**Finding the pressure that gives V2O5 (I4/mmm) the wanted density**

At which pressure does the density of V2O5 (I4/mmm) reach 2.920 g/cm³, within 0.020 g/cm³? We answer this with PBEsol calculations in Quantum ESPRESSO. Runs are only possible at the following settings: 0, 4, 8, 12 and 16 GPa.

At 0 GPa, the starting point, the result is 2.839 g/cm³.

It is well established that pressure raises the density. With the current value too low, the sensible next choice is 4 GPa, and it yields 2.918 g/cm³.

This meets the tolerance, and the search ends here, having taken two runs in total.